The target is a longitudinal speed of sound of 3.3 km/s, within 0.1 km/s, and the candidates are 13 crystals of space group Imm2 that contain selenium. Calculations with PET-MAD-S 1.6 in UPET are run for one candidate after another.

The following table gives the mean atomic mass of every candidate, which is known in advance.

| candidate | mean atomic mass (u) |
|---|---|
| Zn2BeSeS2 | 47.14 |
| Cu2GeSe2S | 64.95 |
| Be3CdHgSe5 | 73.49 |
| MgZn2SeS2 | 49.69 |
| Mg2Hg3Te4Se | 123.98 |
| Mg3Se2S | 43.82 |
| Al4Cu4Se7S | 59.19 |
| Hg3Te2Se | 155.99 |
| Zn3Cd2TeSe4 | 86.44 |
| Be4HgSe4S | 58.46 |
| Be4CdSe4S | 49.64 |
| Zr2SeS | 73.37 |
| Mg4CdSe4S | 55.76 |

Previous results for crystals of space group Imm2 that contain selenium point to a common trend, in which candidates with a higher mean atomic mass mostly have a lower longitudinal speed of sound. This trend is used to pick the next candidate.

The first calculation is for Mg4CdSe4S. Its longitudinal speed of sound comes out as 4.5 km/s. The last result exceeds the target, so Zn3Cd2TeSe4 is calculated next, with a higher mean atomic mass of 86.44 u. It gives 3.8 km/s. Because the value is too high, the search turns to Mg2Hg3Te4Se, which has a higher mean atomic mass (123.98 u). The calculation gives 3.0 km/s. With the results at hand and the rule that steered the search, a suitable crystal would have a mean atomic mass somewhere between 86.44 u and 123.98 u. Among the candidates not yet tried, none lies in that range, and the search is closed after three runs. For reference, the closest value found was 3.0 km/s, obtained for Mg2Hg3Te4Se.